### Finding the pressure that gives PdPtTe2Se2 (Pm) a chosen lattice parameter c

We want to find the pressure at which PdPtTe2Se2 (Pm) has a lattice parameter c of 6.8320 Å, give or take 0.0020 Å. To do so, we run calculations with PBE in VASP 6.6.1. The calculations can only be carried out at a fixed set of settings, namely 0, 0.5, 1 and 1.5 GPa.

A first calculation at 1 GPa yields 6.8415 Å. With the current result too high, physics offers a clear hint: pressure usually shortens the lattice parameters. Following that hint, the search moves to 1.5 GPa, which gives 6.8308 Å. With this, the target of 6.8320 Å is met within the tolerance, and no further runs are needed. An interpolation between the runs suggests that the value would be exactly 6.8320 Å at about 1.444 GPa.